We look for the biaxial strain in the (001) plane that gives HfO2 (Pca2_1) a mean nearest-neighbour distance of 2.0769 Å, within 0.0010 Å, using PBEsol calculations in GPAW 26.7.0. The available runs cover -1.5, -0.75, 0, +0.75 and +1.5 % and nothing in between.

At 0 %, the first calculation yields 2.0680 Å.

The value so far is too low. Since stretching a crystal usually moves its atoms apart, the next setting to try is +0.75 %, which gives 2.0741 Å.

The result is closer, but not yet at the target, so we continue to +1.5 % and get 2.0796 Å.

No setting reaches the target of 2.0769 Å. It lies between the results for the neighbouring settings +0.75 % and +1.5 %, but neither is within the tolerance. The closer of the two is +1.5 %, with 2.0796 Å, and a straight line between the two results meets the target at about +1.13 %.

For reference, the runs appear below in the sequence in which they were made.

```
strain (%)  mean nearest-neighbour distance (Å)
0                                        2.0680
0.75                                     2.0741
1.5                                      2.0796
```